## Finding a crystal with a given band gap among crystals of two elements

The task is to find which of 13 crystals of two elements has a band gap of 5.7 eV, give or take 0.2 eV. Each candidate is calculated in turn with PBEsol+D3(BJ), using Quantum ESPRESSO 7.5. The crystal structures used here had been relaxed beforehand with a different method, PBE. Each candidate comes with a known mean atomic mass, as listed here.

| candidate | mean atomic mass (u) |
|---|---|
| Cu2Sb (P4/nmm) | 82.95 |
| Al2O3 (R-3c) | 20.39 |
| Al2Sn (Immm) | 57.56 |
| BaBr2 (Pnma) | 99.05 |
| SiO2 (P3_221) | 20.03 |
| SrF2 (fluorite) | 41.87 |
| SrS (rock salt) | 59.84 |
| SiO2 (P6_222) | 20.03 |
| BaI2 (Pnma) | 130.38 |
| CdS (P6_3mc) | 72.23 |
| SiO2 (P4_12_12) | 20.03 |
| Sn3N4 (P6_3/m) | 58.88 |
| MgIn3 (Cu3Au type) | 92.19 |

In earlier results for crystals of two elements, the mean atomic mass and the band gap have mostly moved in opposite directions, so that a higher mean atomic mass meant a smaller band gap. The search follows this trend.

The first candidate is BaI2, whose band gap comes out at 3.4 eV. The last result lies below the target, which calls for a lower mean atomic mass. The candidate BaBr2, at 99.05 u, yields 4.3 eV. Following a straight line through the latest pair of results gives a mean atomic mass of about 50.31 u. At 57.56 u, Al2Sn is the closest candidate left, and it gives 0.0 eV. Contrary to what the mean atomic mass suggested, Al2Sn takes the result further from the target. The rule of thumb has its limits, and we carry on. To bring the value up toward the target, we take SiO2 (P3_221), with a lower mean atomic mass of 20.03 u. Its result is 5.5 eV. This result is within the tolerance, and so this crystal is the answer to the search.